### Finding the share of Sc replaced by In at which ScN (rock salt) reaches a target Debye temperature

We sought the share of Sc replaced by In at which the Debye temperature of ScN (rock salt) reaches 882.5 K, within 20.0 K, using PET-OMAD-S calculations in UPET. Only the settings 0, 25, 50, 75 and 100 % are accessible in the present set of runs.

We started at 100 %, which gives 487.1 K.
75 % was tried next, because the first run, made at the end of the range of settings, gave a value that was too low and left candidates on one side only. It gave 542.5 K.
Moving further in the same direction, to 25 %, yields 727.0 K.
That step was correct in direction but too short. At 0 %, further on, the result is 896.1 K.
Since this result is within the tolerance, no further runs were needed. In total, the search took four runs.

Below, each run discussed in this section is listed in the sequence in which it was made.

```
share replaced (%)	elastic Debye temperature (K)
100	487.1
75	542.5
25	727.0
0	896.1
```